The task: among 12 crystals of three elements, find one with a mean nearest-neighbour distance of 2.271 Å, give or take 0.040 Å. Each candidate is calculated separately with PBEsol, using SIESTA.

The table below gives the mean atomic mass of each candidate, which is known beforehand.

```
candidate,structure,mean atomic mass (u)
AgInTe2,P4/mmm,119
Hf3SnO8,Pmmm,65
BiSbSe3,Immm,114
ZnCuO2,P3m1,40
V3In3N8,Pm,44
Ba3Y2O6,I4/mmm,62
SrPbO3,cubic perovskite,69
CaTiO3,R-3,27
HfTi3O8,Cm,38
LuAuO2,P6_3/mmc,101
Zr4HfO10,R-3m,47
AlCo2W,P4/mmm,82
```

To choose the next candidate, we use a trend from earlier results for crystals of three elements: where the mean atomic mass is higher, the mean nearest-neighbour distance is mostly larger too.

First up is ZnCuO2, with a result of 1.946 Å. This is too low, so a crystal with a higher mean atomic mass is chosen next: SrPbO3, with a mean atomic mass of 69 u. It gives 2.309 Å. This crystal meets the target, and we have found it after two runs.